Target electron affinity for ZnCdTeSe (R3m): search over thickness of a film with (11-20) faces

The search looks for the thickness of a film with (11-20) faces that brings the electron affinity of ZnCdTeSe (R3m) to 4.220 eV within 0.020 eV, using r2SCAN calculations in the unnamed plane-wave code. The structures were relaxed beforehand with PBE. Each run must use one of the following settings: 6.6, 10.9, 15.3 and 19.7 Å.

The search starts at 15.3 Å with a result of 4.140 eV.

This is too low, and one run does not show which way to go, so a second run is made at 19.7 Å. It gives 4.232 eV.

This meets the target 4.220 eV within the tolerance. The search ends here, after two runs.